Calculations with MEAM in LAMMPS 22 Jul 2025 are used to find the biaxial strain in the (110) plane at which the density of NiPt3 (Cu3Au type) equals 19.16 g/cm³ within 0.02 g/cm³. The available settings are -3.6, -2.4, -1.2 and 0 %. No other setting can be run.

A first run at 0 % yields 18.99 g/cm³. It is known that stretching a crystal usually lowers its density. Because the current value is too low, the next run used −2.4 % and obtained 19.32 g/cm³. By a straight line through the last two runs, the target lies at about −1.2 %. Taking the nearest setting, −1.2 %, the result is 19.17 g/cm³. That result is within the tolerance, and the search stops after three runs.